The Debye temperature is to be 701.0 K, within 10.0 K, for one of 12 crystals that contain germanium. Candidates are calculated singly with r2SCAN+rVV10, using the unnamed code.

From earlier calculations, the mean nearest-neighbour distances of the candidates are as follows.

| candidate | mean nearest-neighbour distance (Å) |
|---|---|
| Ge3Sn (P-4m2) | 2.519 |
| Ba2ZrGeO6 (Amm2) | 2.082 |
| GeTe (R3m) | 2.814 |
| ZrGe3O8 (Cmmm) | 1.907 |
| GeSn2Se2S (P3m1) | 2.748 |
| ZrGePb2O6 (Amm2) | 1.977 |
| HfGeSn2O8 (Pm) | 1.974 |
| SiGe (wurtzite) | 2.391 |
| Ge7SnTe4 (Cm) | 2.533 |
| SiGe (Imm2) | 2.371 |
| Sr2HfGeO6 (Fm-3m) | 2.084 |
| SiGe3 (P-4m2) | 2.412 |

Earlier results suggest that, for crystals that contain germanium, a larger mean nearest-neighbour distance usually comes with a lower Debye temperature, so we choose accordingly.

The calculation for Ge3Sn, taken first, gives 311.6 K. Too low. We therefore take ZrGe3O8, whose mean nearest-neighbour distance is smaller (1.907 Å), and obtain 704.7 K. The result agrees with the target of 701.0 K within the tolerance, so this is the crystal sought.